# Selecting from crystals of three elements by maximum zone-centre phonon frequency without LO shift

One candidate at a time, the maximum zone-centre phonon frequency without LO shift of 14 crystals of three elements is calculated with PET-OMat-S in UPET until one lies within 20 cm⁻¹ of 635 cm⁻¹. The table below lists the bulk modulus for each candidate, taken from earlier calculations.

| candidate | structure | bulk modulus (GPa) |
|---|---|---|
| AlCo6Mo | P4/mmm | 186.37 |
| InSnBi | I4mm | 42.65 |
| TaNbC | P-3m1 | 220.35 |
| ZrVC2 | P4/mmm | 237.19 |
| CoNi2Pt | R3m | 205.61 |
| Fe2Co2Ni3 | I4mm | 157.19 |
| Fe2Co3Ag3 | P4mm | 121.68 |
| Ti4NbN5 | Immm | 277.13 |
| Co3Ag3Sn2 | Pmm2 | 85.49 |
| NaAuCl2 | P4/mmm | 35.75 |
| WMo2C3 | P-6m2 | 355.83 |
| V2Zn5In | C222 | 73.19 |
| Hf5SnN8 | F-43m | 198.14 |
| WSi4C5 | R3m | 212.51 |

Earlier results for crystals of three elements show that those with a higher bulk modulus mostly have a higher maximum zone-centre phonon frequency without LO shift, and this guides the choice. A first calculation, for ZrVC2, yields a maximum zone-centre phonon frequency without LO shift of 698 cm⁻¹. With the result too high, TaNbC is chosen for its lower bulk modulus of 220.35 GPa. It yields 626 cm⁻¹. Its value matches the target of 635 cm⁻¹ within the tolerance, so the search ends here.